For Si3Sn2C5 (Cm), the strain along [010] under uniaxial stress is varied until the band gap is 1.251 eV within 0.030 eV. Each run is a PBE calculation in GPAW. Calculations are available at -2.4, -1.2, 0, +1.2 and +2.4 % and at no other settings.

A first calculation at 0 % yields 1.108 eV.

The value is below the target. A single run says nothing about direction, so −1.2 % is tried as well and gives 0.960 eV.

A linear estimate from the last two runs points to about +1.2 %. The closest available setting, +1.2 %, gives 1.233 eV.

Close enough to 1.251 eV, and the search stops here.